The aim is to find the strain along [0001] under uniaxial stress at which the mean nearest-neighbour distance of Zr5Al2C3 (R-3m) reaches 2.4130 Å, to within 0.0006 Å. Calculations with PBEsol in VASP are used for this. The choice of setting is confined to -2.4, -1.6, -0.8 and 0 %.

At 0 %, the first result is 2.4247 Å. With the result too high and given that stretching a crystal usually moves its atoms apart, the search moves to -1.6 %: 2.4169 Å. The straight line through the two most recent runs meets the target at about -2.40 %. At -2.4 %, the nearest setting, the result is 2.4132 Å. The search ends at -2.4 %: 2.4132 Å, within tolerance, after three runs.